We look for a band gap of 1.626 eV, within 0.100 eV, among 9 crystals of space group P1, calculating one candidate at a time with PBEsol in GPAW 26.7.0. The crystal structures were relaxed beforehand with another method, PBE. The mean atomic mass of every candidate is already known:

| candidate | mean atomic mass (u) |
|---|---|
| HfSiGe2N4O2 | 44.0 |
| AlGa4Sb3AsP | 77.7 |
| Al2GaInSb4 | 90.7 |
| Li3NbTe4O12 | 40.8 |
| LuYNb2O8 | 48.1 |
| Ga4Sb2AsP | 78.5 |
| ZrSi2SnO8 | 32.8 |
| YInSiGeO7 | 37.9 |
| In5BAs4P2 | 78.9 |

For crystals of space group P1, earlier results suggest that the band gap is mostly smaller when the mean atomic mass is higher. We let this guide the search. Starting with Li3NbTe4O12, we get a band gap of 2.950 eV. Too high. We pick a crystal with a higher mean atomic mass, AlGa4Sb3AsP (77.7 u), and get 0.199 eV. This lies below the target. A crystal with a lower mean atomic mass comes next, namely LuYNb2O8 (48.1 u), and the result is 2.787 eV. Here the search finds nothing. Going by the results and by the rule that guided the search, the mean atomic mass of the wanted crystal should lie between 48.1 u and 77.7 u. No untried candidate has a mean atomic mass in that range. Of all results, the one for LuYNb2O8 came closest, at 2.787 eV.